### Strain along [100] under uniaxial stress needed for Ta3CN2 (Amm2) to reach a target volume per atom

The task was to find the strain along [100] under uniaxial stress at which the volume per atom of Ta3CN2 (Amm2) reached 11.542 Å³, within 0.008 Å³. This was determined with PBEsol calculations in VASP 6.6.1. The available runs covered 0, +0.8, +1.6 and +2.4 %, and nothing in between or beyond.

The starting point was 0 %. The result was 11.485 Å³.

It was known that stretching a crystal usually gives it more volume. As the current value was too low, the search moved to +0.8 %, which gave 11.539 Å³. The tolerance was met, and the search ended here.